We want the pressure at which CaSe (rock salt) has a band gap of 2.05 eV, give or take 0.01 eV. To find it we run PBE calculations with CP2K. What we have to work with is a fixed set of settings, namely 0, 2, 4 and 6 GPa.

The first run is at 6 GPa, and it comes out at 1.78 eV. An extreme setting was tried first, and its value is too low. The search therefore moves to the remaining side, starting with 2 GPa, which yields 1.95 eV. A straight line through the last two runs reaches the target at about -0.4 GPa. The nearest setting we can use is 0 GPa, and it gives 2.05 eV. That is close enough, and with three runs made the search is finished.

If you want the whole sequence at a glance, every run so far is in the table below, in the order it was made.

```
pressure (GPa)  band gap (eV)
6                        1.78
2                        1.95
0                        2.05
```